# Finding the share of Pt replaced by Au that sets the lattice parameter a of Pt (fcc)

For Pt (fcc), the share of Pt replaced by Au is adjusted until the lattice parameter a comes to 3.9782 Å, within 0.0080 Å. The lattice parameter a is calculated with SevenNet-l3i5 in SevenNet. Runs are available only at 0, 12.5, 75 and 100 %.

Run one is at 100 % and gives 4.1702 Å. The starting setting was the most extreme one available. Its value exceeded the target. Settings on the far side do not exist, so the search moved the other way. With 75 %, the value is 4.1085 Å. A straight line through the last two results meets the target near 22 %. The run at 12.5 % gives 3.9969 Å. A straight line through the last two runs reaches the target at about 2 %. The nearest available setting is 0 %. It gives 3.9770 Å. The target of 3.9782 Å is reached within the tolerance. The search ends here after four runs.

Below is a table of all runs from this description, listed in order of execution.

| share replaced (%) | a (Å) |
|---|---|
| 100 | 4.1702 |
| 75 | 4.1085 |
| 12.5 | 3.9969 |
| 0 | 3.9770 |